## The pressure that gives GaAlN2 (P-4m2) a chosen lattice parameter c

The question here is at which pressure the lattice parameter c of GaAlN2 (P-4m2) reaches 4.3933 Å, within 0.0050 Å. It is answered with PET-OMAD-S calculations in UPET. For this question the available runs cover 0, 4, 8, 12 and 16 GPa only.

A first calculation at 12 GPa returns 4.3420 Å. The value so far is too low, and since pressure usually shortens the lattice parameters, the next setting to try is 4 GPa, which gives 4.3965 Å. This result lies within the tolerance, and the search ends.